Calculations with PBE in VASP, made for one candidate at a time, are to find which of 9 crystals that contain nickel has a Fermi velocity of 2.33 ×10⁵ m/s, within 0.10 ×10⁵ m/s.

From earlier calculations, the volumes per atom of the candidates are as follows.

```
candidate,structure,volume per atom (Å³)
NiMo2,I4/mmm,14.41
Al3Ni,Imm2,14.67
NiCu2Ag,R3m,13.25
CoNi2Pd,F-43m,12.31
FeNiAuPt,Pmmm,14.21
NiAu,R-3m,14.66
CrNi3,R-3m,11.01
FeNi2Pt,P4mm,12.49
Ni2PI,R-3m,16.56
```

Among crystals that contain nickel, a larger volume per atom has mostly gone together with a higher Fermi velocity in earlier results, and the choice of candidates follows this trend.

NiAu is taken first, with a result of 2.89 ×10⁵ m/s. Too high a result calls for a smaller volume per atom. The choice falls on FeNiAuPt, whose volume per atom is 14.21 Å³, and it gives 2.65 ×10⁵ m/s. A linear estimate from the last two results places the target near a volume per atom of 13.61 Å³. The closest remaining candidate is NiCu2Ag, at 13.25 Å³, which yields 5.17 ×10⁵ m/s. Contrary to the rule of thumb, the result for NiCu2Ag moved away from the target. The volume per atom does not settle the matter, so further candidates follow. Since the value is too high, CoNi2Pd is chosen next for its smaller volume per atom of 12.31 Å³. It yields 2.27 ×10⁵ m/s. The value matches 2.33 ×10⁵ m/s within the tolerance, so this is the crystal sought.